Which of 10 bismuth-doped crystals has a change in volume per atom of 1.558 %, within 0.100 %, is determined by calculating the change in volume per atom for one candidate at a time with PBEsol in the unnamed plane-wave code. For each candidate, the distance to the site's neighbours has been obtained in earlier calculations. The values are as follows.

| candidate | crystal structure | defect | mean distance to neighbours (Å) |
|---|---|---|---|
| CaSnO3 | R-3 | Bi-doped, cell of 40 atoms | 2.242 |
| Cs4CdAsP | R3m | Bi-doped, cell of 28 atoms | 2.639 |
| Ti3MoCN3 | Amm2 | Bi-doped, cell of 32 atoms | 2.288 |
| Ga5As3P2 | R3m | Bi-doped, cell of 40 atoms | 2.606 |
| MnCd3Te4 | Pmm2 | Bi-doped, cell of 32 atoms | 2.801 |
| In3Au2Sn | R3m | Bi-doped, cell of 24 atoms | 2.920 |
| Ge7Sn | P3m1 | Bi-doped, cell of 32 atoms | 2.709 |
| Si5Ge4C | R3m | Bi-doped, cell of 30 atoms | 2.661 |
| Zn3TeSeS | P3m1 | Bi-doped, cell of 36 atoms | 2.633 |
| La2MgGeO6 | R-3 | Bi-doped, cell of 70 atoms | 2.151 |

A trend is known from earlier results for bismuth-doped crystals: a larger distance to the site's neighbours mostly goes with a smaller change in volume per atom. It is applied here to guide the choice.

The first candidate is Bi-doped La2MgGeO6, with a calculated change in volume per atom of 3.015 %. As the last value lies above the target, Bi-doped CaSnO3, with a larger distance to the site's neighbours of 2.242 Å, follows. It yields 1.560 %. The crystal sought is thereby found, and no further candidates are examined.